Here we search 14 crystals that contain indium for an effective electron mass of 0.19 mₑ. The tolerance is 0.01 mₑ. We calculate one candidate after the other with r2SCAN+rVV10 in VASP. The geometry of each crystal was relaxed earlier, using PBE+D3(BJ). Earlier calculations give the band gap of each candidate. Here they are.

| candidate | band gap (eV) |
|---|---|
| GaInS2 (P6_3mc) | 1.4 |
| GaIn5Te2Se4 (Cm) | 0.5 |
| InSbTeSe2 (R3m) | 0.4 |
| Al2InBN4 (Cm) | 1.9 |
| Ga3InTe2Se2 (P3m1) | 0.6 |
| In4Se3S (Cm) | 0.8 |
| GaInSe2 (P6_3mc) | 0.8 |
| InBi2SbSe6 (R3m) | 0.5 |
| GaIn3Se2S2 (P3m1) | 1.0 |
| GaInS2 (R3m) | 1.3 |
| Ga2InSe2S (Cm) | 1.2 |
| InBrO (Pmmn) | 2.6 |
| In6Se5S (Cm) | 0.8 |
| GaInSeS (P-3m1) | 1.0 |

Earlier results for crystals that contain indium link the two properties: a larger band gap mostly comes with a larger effective electron mass. This holds for crystals that contain indium, and we use it to guide the choice.

We begin with Al2InBN4 and get 0.33 mₑ.

We are above the target. So we look for a smaller band gap. Ga3InTe2Se2, at 0.6 eV, gives 0.11 mₑ.

A linear estimate through the last two points gives a band gap of about 1.1 eV. Among the remaining crystals, Ga2InSe2S is nearest (1.2 eV). We get 0.14 mₑ.

We are below the target. So we look for a larger band gap. GaInS2 (P6_3mc), at 1.4 eV, gives 0.19 mₑ.

The search is over after four runs: this crystal is the one we were looking for.